We have 9 films with (100) faces that contain germanium. We want one with a work function of 4.54 eV, give or take 0.03 eV. Each candidate is calculated in turn with PBEsol in GPAW. For each candidate, earlier calculations provide the mean nearest-neighbour distance. These values are collected below.

| candidate | crystal structure | film | mean nearest-neighbour distance (Å) |
|---|---|---|---|
| Cu2GeSe3(100) | Imm2 | 6.0 Å | 2.352 |
| TiNiSiGe(100) | Pmn2_1 | 7.6 Å | 2.419 |
| TiGe2(100) | Fddd | 6.2 Å | 2.546 |
| WSiGe(100) | Cmmm | 9.2 Å | 2.546 |
| W2MoSi5Ge(100) | – | 12 Å, Ge at the surface | 2.514 |
| LaRhGe3(100) | I4mm | 6.6 Å | 2.568 |
| NiPtSiGe(100) | Pmn2_1 | 7.1 Å | 2.333 |
| Si2GeSnC2(100) | Imm2 | 9.3 Å | 2.012 |
| Ti2SiGe(100) | C2/m | 4.4 Å | 2.610 |

We know something from earlier results. In films with (100) faces that contain germanium, the work function is mostly smaller when the mean nearest-neighbour distance is larger. The search uses this.

The search begins with TiGe2(100), which gives 4.08 eV. Too low. The next choice is Cu2GeSe3(100), whose mean nearest-neighbour distance is smaller, at 2.352 Å. Its result is 5.15 eV. Drawing a straight line through the last two results gives about 2.463 Å for the mean nearest-neighbour distance. Of those left, TiNiSiGe(100) (2.419 Å) is nearest: 4.33 eV. The search ends here without a match. From the results so far and the rule that guided the search, the wanted crystal should have a mean nearest-neighbour distance between 2.352 Å and 2.419 Å. None of the untried candidates has a mean nearest-neighbour distance in that range. The closest result was that of TiNiSiGe(100), at 4.33 eV.